Screening of crystals of three elements for a target value of minimum direct gap

A crystal with a minimum direct gap of 2.520 eV, within a tolerance of 0.100 eV, is sought among 9 crystals of three elements. Calculations are performed one crystal at a time, with HSE06 in VASP 6.6.1. The crystal structures used here had previously been relaxed with r2SCAN.

The table below lists the candidates together with their mean atomic mass, which is available beforehand.

\begin{tabular}{lrr}
\hline
candidate & structure & mean atomic mass (u) \\
\hline
GaIn5As6 & P3m1 & 91 \\
MgCdSe2 & I-42d & 74 \\
Pt2PN3 & P2\_1 & 77 \\
Hf3TiO8 & P-4m2 & 59 \\
Na3LuF6 & P2\_1/c & 36 \\
LiBS2 & I-42d & 20 \\
TiSiC2 & P3m1 & 25 \\
Cd2HgS3 & P3m1 & 87 \\
Rb2PtC2 & P-3m1 & 78 \\
\hline
\end{tabular}

The choice of candidates is guided by earlier results for crystals of three elements, in which a higher mean atomic mass mostly goes with a smaller minimum direct gap.

Hf3TiO8 was calculated first and yielded 3.811 eV.

Since the value was above the target, MgCdSe2 was tried next, with a higher mean atomic mass of 74 u. The result was 2.538 eV.

The target of 2.520 eV is thereby met within the tolerance, and this crystal is identified as the one sought.